We searched among 12 crystals that contain tin for one with a formation energy of -1.99 eV/atom, within 0.08 eV/atom, calculating the formation energy of one candidate at a time with SevenNet-l3i5 in SevenNet. Before the search, we gathered the mean nearest-neighbour distance of each candidate from earlier calculations:

| candidate | mean nearest-neighbour distance (Å) |
|---|---|
| HfSn3S8 (I-42m) | 2.52 |
| ZnSnO3 (R32) | 2.06 |
| InAg9SnSb (P4mm) | 3.00 |
| Al2SnPbO6 (I-42m) | 2.01 |
| CaSnPb2 (P4/mmm) | 3.47 |
| MgSnO2 (P4/nmm) | 2.07 |
| HfSnPb2O6 (P4mm) | 2.17 |
| TiSn3Se4S4 (C2/m) | 2.57 |
| Sn5SeS4 (C2/m) | 2.92 |
| ZrHfGeSnO8 (Pm) | 2.02 |
| Sn3PbTe4 (Pm-3m) | 3.23 |
| Si6GeSn (P-42m) | 2.42 |

Earlier data on crystals that contain tin showed a larger mean nearest-neighbour distance mostly paired with a higher formation energy. The next candidate was chosen with this in mind.

Starting with CaSnPb2, we found a formation energy of -0.33 eV/atom. The last value exceeded the target, so TiSn3Se4S4, with its smaller mean nearest-neighbour distance of 2.57 Å, was calculated next, giving -0.55 eV/atom. Since the last result was too high, a candidate with a smaller mean nearest-neighbour distance was taken. For Al2SnPbO6 (2.01 Å), -1.98 eV/atom was obtained. This crystal fell within the tolerance, so the search was complete after three runs.